Matching a target longitudinal speed of sound within a set of crystals of space group I-4

Target: a longitudinal speed of sound of 3.730 km/s, within 0.100 km/s, among 12 crystals of space group I-4. Each candidate is calculated in turn with PBEsol in the unnamed code.

The candidates and their volume per atom, taken from earlier calculations:

| candidate | volume per atom (Å³) |
|---|---|
| Ga2CdTe4 | 31.4 |
| Sc2CuAgS4 | 21.6 |
| BeTeO4 | 15.0 |
| CuAgHgSnSe4 | 25.7 |
| SiGe5N8 | 11.0 |
| GaCuHg2S4 | 21.5 |
| AlGaCuAgTe4 | 28.3 |
| MgZnGaAgS4 | 20.9 |
| Be2SiSnP4 | 17.9 |
| MgZnCd2Se4 | 26.1 |
| LaYV2O8 | 12.4 |
| CdCuAgGeTe4 | 29.5 |

Previous results for crystals of space group I-4 indicate that a larger volume per atom mostly comes with a lower longitudinal speed of sound. Candidates were chosen with this in mind. A first calculation, for Ga2CdTe4, gives 3.050 km/s. The result is too low, so a crystal with a smaller volume per atom is taken next: AlGaCuAgTe4, with 28.3 Å³. It gives 3.768 km/s. This crystal meets the target. The search was completed in two runs.